This search covers 14 crystals of space group Cm. The target is a shear modulus of 32.5 GPa, with a tolerance of 2.0 GPa, and I calculate the candidates singly with PBE in the unnamed plane-wave code.

Earlier calculations already provide the mean nearest-neighbour distance of each candidate. I list these values here.

| candidate | mean nearest-neighbour distance (Å) |
|---|---|
| Al3Ga3Sb2As4 | 2.51 |
| Al5Sb2As2P | 2.49 |
| GaIn2P3 | 2.47 |
| AlInSbP | 2.53 |
| AlGa2B3P6 | 2.08 |
| ScAlGa2N4 | 2.08 |
| K4Na2Al2AsP3 | 2.81 |
| Si10SnC | 2.24 |
| ZnCd2HgSe4 | 2.59 |
| Sn4TeSe2S5 | 2.66 |
| Ag4GeCS6 | 2.13 |
| Al3InSb2P2 | 2.49 |
| Al4In2As5P | 2.47 |
| ScAlIn2N4 | 2.02 |

To choose the next candidate, I relied on earlier results for crystals of space group Cm: in these, a larger mean nearest-neighbour distance mostly comes with a lower shear modulus. The first calculation, for GaIn2P3, gives 35.5 GPa. The value is above the target. I therefore chose Al3InSb2P2, with its larger mean nearest-neighbour distance of 2.49 Å, and got 33.0 GPa. This is the crystal I was looking for, so the search ends after two runs.